The question was at which biaxial strain in the (001) plane the band gap of Y3GeN3O2 (Fmm2) would come to 3.663 eV, with a tolerance of 0.007 eV. Calculations with HSE06@PBE in GPAW were used to answer it. The geometries came from an earlier relaxation with r2SCAN. Calculations were possible only at -0.75, 0, +0.75 and +1.5 %, so the search was restricted to these settings.

At +0.75 %, the first calculation gave 3.622 eV. This came out too low, but one run alone did not show the direction, so a second run followed at −0.75 %, giving 3.513 eV. A straight line through the last two runs reached the target at about +1.31 %. The nearest available setting was +1.5 %, which gave 3.662 eV. This result, 3.662 eV at +1.5 %, met the target, and the search was complete after three runs.